### Searching among crystals that contain nitrogen for a crystal with a prescribed density

In this protocol the density of 16 crystals that contain nitrogen is calculated one crystal after the other with PBEsol in VASP until one of them reaches 15.8 g/cm³ within 0.4 g/cm³. For every candidate the mean atomic mass is known in advance, and it is given in the table below.

| candidate | structure | mean atomic mass (u) |
|---|---|---|
| Ti2AlN | P6_3/mmc | 34.2 |
| YAl2CNO | R-3m | 30.8 |
| HfSeSN2 | I-4m2 | 63.5 |
| La3Al3N2O6 | Cm | 44.4 |
| BN | wurtzite | 12.4 |
| Y2GaInN4 | P4/mmm | 52.3 |
| Ga2PN | R3m | 46.1 |
| Al2B2SbN3 | P3m1 | 29.9 |
| RuWCN | P-6m2 | 77.7 |
| ZrSi2GeN4O2 | P1 | 30.8 |
| Zr2AlN | R-3m | 55.9 |
| AlGa2As2N | I-4m2 | 55.0 |
| Zr2N2O | Pm | 45.3 |
| ScAlInN3 | C2/c | 38.1 |
| Li3TlH8N4 | I-4 | 18.1 |
| TaW2CN2 | P-6m2 | 98.1 |

In earlier results for crystals that contain nitrogen, those with a higher mean atomic mass have mostly shown a higher density too, and the selection of candidates relies on this. We begin with AlGa2As2N, and the calculation gives 5.0 g/cm³. Since the result lies below the target, we turn to a crystal with a higher mean atomic mass, namely TaW2CN2 at 98.1 u. It gives 15.8 g/cm³. The crystal therefore matches the target within the tolerance and is the one the search was looking for.